This search looks for the biaxial strain in the (0001) plane at which La2Te2S (R-3m) has an in-plane stress of 0.45 GPa, within 0.10 GPa. Each run uses MACE-MPA-0+D3(BJ) in MACE 0.3.16. Runs are available only at -3, -1.5, +1.5 and +3 %.

The search starts at +3 %. The result is 0.86 GPa. The last result was too high. The next setting was chosen on the side indicated by a known effect. That effect is that more stretching needs more tensile stress. With -1.5 %, the value is -0.61 GPa. From a straight line through the last two runs, the target lies at about +1.7 %. At +1.5 %, the nearest setting, the result is 0.50 GPa. The search finished after three runs. The last result is within the tolerance.